**Target change in volume per atom within point defects in crystals that contain selenium**

Candidates are calculated one after another until one has a change in volume per atom of −3.156 %, within 0.200 %. The pool holds 12 point defects in crystals that contain selenium. The method is PBE+D3(BJ) in GPAW. Earlier calculations provide the distance to the site's neighbours for all candidates. The table gives them.

```
candidate    crystal structure                                                              defect  mean distance to neighbours (Å)
SnSeS                     P3m1                  11.1% P, +0.75% biaxial strain in the (0001) plane                             2.60
Ga3InSe2S2                P3m1                                          Zn-doped, cell of 32 atoms                             2.37
WSeS                     P-6m2                                          Sb-doped, cell of 36 atoms                             2.74
WMo3Se2S6                 P3m1                                                               25% N                             2.05
GaIn3Se2S2                 R3m                                          Bi-doped, cell of 32 atoms                             2.91
Ga3InTe2Se2               P3m1                                                            8.33% Si                             2.56
ZrSnSe3S                  P3m1  Br-doped, −1% biaxial strain in the (0001) plane, cell of 24 atoms                             2.80
WMoSeS3                   P3m1                                                            16.7% Bi                             2.90
TaSe2                CdI2 type                      25% Al, −3% biaxial strain in the (0001) plane                             2.51
Ga2TeSe                     Cm                                          Sb-doped, cell of 36 atoms                             2.63
ZrHf3Se4S4                P3m1                                           P-doped, cell of 36 atoms                             2.53
GaInSeS                   P3m1                                          Pb-doped, cell of 32 atoms                             2.72
```

Earlier results for point defects in crystals that contain selenium show a trend. Those with a larger distance to the site's neighbours mostly have a larger change in volume per atom. This guides the choice of candidate.

First, Zn-doped Ga3InSe2S2 is calculated. It gives −2.258 %. This is above the target. The next candidate should have a smaller distance to the site's neighbours. The choice is WMo3Se2S6 with 25% N (2.05 Å), which gives −3.055 %. This crystal is the one that was looked for.